At what number of layers does the band gap of SnO (P4/nmm) reach 3.4 eV, within 0.2 eV? Calculations with r2SCAN+rVV10 in VASP answer the question. Runs were possible at a fixed set of values, namely 1, 2, 3 and 4 layers.

The search begins at 3 layers, which gives 0.6 eV. This falls short of the target. With only one run, the right direction is unknown. A second run at 2 layers gives 1.2 eV. The change went the right way without arriving. So the next run moves on to 1 layer. It returns 3.4 eV. That counts as a match for 3.4 eV. The search stops after three runs.